Using PET-OMAD-S in UPET, we searched for the biaxial strain in the (001) plane at which the volume per atom of Nb2AsP (Imm2) came to 16.260 Å³, within 0.020 Å³. Because runs were possible at -2.25, -1.5, -0.75 and 0 % only, the search was restricted to this set of settings.

The search began at 0 %, with a result of 16.386 Å³.

At this point the value was too high. From physics, stretching a crystal usually gives it more volume. Following this, -0.75 % was run next and gave 16.274 Å³.

This met the target of 16.260 Å³ within the tolerance, so the search was complete.